The search is for a crystal among 13 crystals of space group P3m1 that contain carbon whose formation energy is 0.83 eV/atom within 0.05 eV/atom. Calculations with MACE-MPA-0 in MACE are done for one candidate at a time.

Earlier calculations provide volume per atom for all candidates, as summarised below.

| candidate | volume per atom (Å³) |
|---|---|
| TaSi4C5 | 11.33 |
| Tl2CO | 18.84 |
| TiTaNbC3 | 10.92 |
| NbSi7C8 | 11.05 |
| In2CO | 16.78 |
| GeSnC | 18.42 |
| TaNbCrC3 | 10.36 |
| GePbC | 19.82 |
| TiMoCN | 10.17 |
| SrHfCO | 18.38 |
| Ga2CO | 12.68 |
| Zr3Ta3Al2C4 | 14.42 |
| Hf2Si3C5 | 12.69 |

For crystals of space group P3m1 that contain carbon, earlier results show that a larger volume per atom mostly goes with a higher formation energy. This was used to guide the choice.

The first candidate is TaNbCrC3, for which a formation energy of −0.36 eV/atom is obtained. As the result is below the target, In2CO was chosen next for its larger volume per atom (16.78 Å³). This gives −0.17 eV/atom. To bring the result up, GePbC was tried, having a larger volume per atom of 19.82 Å³. It gives 0.85 eV/atom. This is therefore the crystal that was being looked for, with the target of 0.83 eV/atom met within tolerance.